## Screening films with (11-20) faces for a wanted value of work function

Here I look among 9 films with (11-20) faces for one with a work function of 2.535 eV within 0.070 eV, calculating each candidate in turn with PW91 in SIESTA 5.4.2. From earlier calculations, the candidates have the following mean nearest-neighbour distances.

```
candidate        crystal structure                     film  mean nearest-neighbour distance (Å)
Ti(11-20)                   P6/mmm                    4.5 Å                                2.653
Zr2CN(11-20)                  R-3m                    8.2 Å                                2.223
NiAs(11-20)                      –   7 Å, Ni at the surface                                2.358
CoCu(11-20)                WC type                    3.7 Å                                2.350
Lu2Mg3Sc(11-20)                  –  10 Å, Sc at the surface                                3.180
SiGe2Pb3(11-20)               P3m1                    6.8 Å                                2.731
Lu2YMg3(11-20)                   –   10 Å, Y at the surface                                3.226
IrRu(11-20)                   R-3m                    6.8 Å                                2.597
LuMg(11-20)                      –  10 Å, Lu at the surface                                3.225
```

I choose using a trend from earlier results for films with (11-20) faces: where the mean nearest-neighbour distance is larger, the work function is mostly smaller.

The first candidate is CoCu(11-20). Its work function is 4.179 eV. The value is too high, so the next candidate is Lu2Mg3Sc(11-20), with a larger mean nearest-neighbour distance of 3.180 Å. It yields 2.561 eV. This crystal is the answer, and I need no further candidates.